### ScGaS3 (P3m1): adjusting pressure to reach a set minimum direct gap

Runs with HSEsol in VASP search for the pressure that brings the minimum direct gap of ScGaS3 (P3m1) to 2.337 eV, within 0.005 eV. All crystals were relaxed with PBE+D3(BJ) first. The available settings are 0, 0.5, 1 and 1.5 GPa, and nothing in between can be run.

Run one: 0 GPa, giving 2.270 eV. Already at an end of the range, the first run gave a value that is too low. That leaves settings on one side only. Next is 1 GPa, which gives 2.338 eV. This lies within the tolerance. Done in two runs.